## Finding the strain along [110] under uniaxial stress that gives Cd5Te4Se (I4/mmm) a wanted transverse strain

The aim is to find the strain along [110] under uniaxial stress at which Cd5Te4Se (I4/mmm) has a transverse strain of 0.536 %, to within 0.050 %. Runs are made with PBEsol in VASP. Only the following settings can be run: -2, -1, +1 and +2 %.

At +2 % the result is -0.486 %. Current value: too low. Because a crystal that is stretched in one direction usually shrinks across it, the search moves toward +1 %. Result: -0.245 %. Drawing a straight line through the last two points puts the target near -2.2 %. We run at -2 %, the closest setting, and get 0.512 %. With this, the target 0.536 % is met within the tolerance. The search is complete.